The question is which of 10 crystals of four elements has a minimum direct gap of 1.781 eV, within 0.100 eV. The minimum direct gap is calculated with HSE06@PBE in GPAW, one candidate at a time. Before these calculations, the geometries were relaxed with PBEsol.

Known values of mean atomic mass for the candidates are as follows.

```
candidate     structure  mean atomic mass (u)
HfSi2PbO8         I-4m2                 47.49
CdMoSiO6           P312                 36.94
AlGaSbP             R3m                 62.36
MgZr2PbO6          Pmm2                 50.99
Cs2LiBiBr6       P4/mmm                 96.12
RbCaInP2          P-4m2                 60.46
Ba3HfSn2O9       P4/mmm                 64.79
Al3InAs3P            Pm                 56.44
Cd4Pb2Te3Se3       P3m1                123.65
CaLa2ZrO6        P2_1/c                 50.51
```

Earlier results for crystals of four elements show that those with a higher mean atomic mass mostly have a smaller minimum direct gap, and this guides the choice of candidates.

For MgZr2PbO6, the first candidate, the result is 4.528 eV. Since the result exceeds the target, the next choice is Cd4Pb2Te3Se3, whose mean atomic mass of 123.65 u is higher. It yields 1.096 eV. The next candidate, Ba3HfSn2O9, has a lower mean atomic mass of 64.79 u, chosen because the last result was too low. Its result is 3.533 eV. The value is too high, which points to a higher mean atomic mass. The next candidate, Cs2LiBiBr6 at 96.12 u, gives 1.722 eV. With this result the crystal sought is found, and no further candidates are examined.